There are 10 candidates, all of them crystals that contain zinc. We want one with an elastic constant C12 of 38 GPa, accurate to 1 GPa. The calculations use PBEsol, run in the unnamed code. Earlier calculations provide one number per candidate, the volume per atom. The table shows them.

| candidate | structure | volume per atom (Å³) |
|---|---|---|
| ZnCd4Te3Se2 | R3m | 30.411 |
| Y3Zn2Au | P4/mmm | 21.945 |
| Zn2TeSe | P3m1 | 25.110 |
| MgZnCd2Te4 | I-4 | 32.279 |
| LaMg2Zn2 | I4/mmm | 22.317 |
| Zn2TeSe | I-42d | 25.000 |
| ZnTlAsSe | R3m | 26.465 |
| MgHf2ZnO6 | R3 | 11.441 |
| ZnSe | R3m | 22.357 |
| Zn4TeSe2S | P3m1 | 22.885 |

Earlier results give us a guide for crystals that contain zinc. In them, the volume per atom and the elastic constant C12 mostly move in opposite directions. So a larger volume per atom points to a lower elastic constant C12.

A first calculation for MgHf2ZnO6 yields an elastic constant C12 of 151 GPa. Too high. Next comes ZnCd4Te3Se2, with a larger volume per atom of 30.411 Å³. It yields 35 GPa. We are below the target. We therefore move to a smaller volume per atom. The candidate Zn2TeSe (P3m1) has 25.110 Å³ and gives 41 GPa. From the last two points, a straight line predicts a volume per atom of roughly 27.761 Å³. The nearest remaining crystal is ZnTlAsSe, with 26.465 Å³. It yields 38 GPa. This lies within the tolerance. The search therefore stops at this crystal.